I want the volume per atom of GeSb2Te2Se2 (R-3m) to come to 26.02 Å³, within 0.04 Å³, and I search for the pressure that achieves this with PBEsol calculations in VASP 6.6.1. For this exercise, runs are possible at 0, 0.5, 1 and 2 GPa only.

At 2 GPa, the first result is 25.20 Å³. The value so far is too low. Since pressure lowers the volume per atom, I know which side to search on, and I try 0.5 GPa next. It gives 25.80 Å³. According to a linear estimate from the last two runs, about -0.05 GPa should hit the target. The nearest available choice is 0 GPa. It yields 26.02 Å³. The result lies within the tolerance, so I am done after three runs.